We have 13 crystals that contain antimony and want one with a band gap of 0.695 eV, give or take 0.060 eV. Each candidate gets its own HSE06@PBE calculation in GPAW. We take the structures as relaxed with PBEsol and do not relax them again. We already know the mean atomic mass for all candidates. Here are the values.

```
candidate           mean atomic mass (u)
KSbF6 (Fm-3m)                         34
Al4SbAsP2 (I-4)                       46
KSnSb (P6_3mc)                        93
Al6Sb3AsP2 (Cm)                       55
Al2Ga3Sb3P2 (Imm2)                    69
Ca4SbPO (Cmcm)                        47
AlInSbP (R3m)                         74
Ga4SbAsP2 (Pmm2)                      67
Al2InSb2As (Cm)                       81
Al6SbAs3P2 (Cm)                       48
Cs2AgSbCl6 (Fm-3m)                    71
AlGa2Sb3 (C222_1)                     89
Ga5Sb4P (I-4)                         87
```

Among crystals that contain antimony, a higher mean atomic mass mostly goes with a smaller band gap, according to earlier results. The search uses this to pick its next candidate.

1. We begin with Al2InSb2As, which gives 1.217 eV.
2. To bring the value down, we try AlGa2Sb3, with a mean atomic mass of 89 u, which is higher. It returns 1.145 eV.
3. That is too high, so we pick a crystal with a higher mean atomic mass: KSnSb, with 93 u. It gives 0.698 eV.

This is the crystal the search is after, found after three runs.